# Finding the strain along [1-100] under uniaxial stress that gives Ti (P6/mmm) a chosen volume per atom

My aim was to find the strain along [1-100] under uniaxial stress for which the volume per atom of Ti (P6/mmm) comes to 17.11 Å³ with an accuracy of 0.01 Å³. I did this with r2SCAN in the unnamed code. Runs were possible only at -1, -0.5, 0, +0.5 and +1 %, so I had to choose from these values.

The first calculation was at +0.5 %, and the result was 17.06 Å³. The value so far was too low. Since stretching a crystal usually gives it more volume, I moved to +1 %, which gave 17.10 Å³. I reached the target at +1 % with a value of 17.10 Å³, after two runs.